The goal is a density of states near the Fermi level of 0.210 states/eV per atom, with a tolerance of 0.040 states/eV per atom. We go through 8 crystals that contain zirconium one at a time and calculate the density of states near the Fermi level with PBEsol in VASP. Earlier calculations provide the following values of the volume per atom for the candidates.

<table>
<tr><th>candidate</th><th>structure</th><th>volume per atom (Å³)</th></tr>
<tr><td>Zr2NiPt</td><td>Amm2</td><td>17.566</td></tr>
<tr><td>ZrW</td><td>Cmmm</td><td>17.980</td></tr>
<tr><td>ZrTaCN</td><td>R-3m</td><td>11.473</td></tr>
<tr><td>ZrHf3C2N2</td><td>I4/mmm</td><td>11.887</td></tr>
<tr><td>ZrPtGe2</td><td>Pmn2_1</td><td>17.368</td></tr>
<tr><td>ZrNb2CN2</td><td>Immm</td><td>11.289</td></tr>
<tr><td>ZrRuSb</td><td>half-Heusler</td><td>20.548</td></tr>
<tr><td>ZrHfV2Si4</td><td>Pm</td><td>14.922</td></tr>
</table>

The choice follows a trend in earlier results for crystals that contain zirconium: where the volume per atom is larger, the density of states near the Fermi level is mostly higher as well.

A calculation on ZrPtGe2 opens the search and returns 0.381 states/eV per atom. To bring the result down toward the target, we choose a smaller volume per atom: ZrHf3C2N2 with 11.887 Å³, giving 0.223 states/eV per atom. This meets the target of 0.210 states/eV per atom, and the search stops after two runs.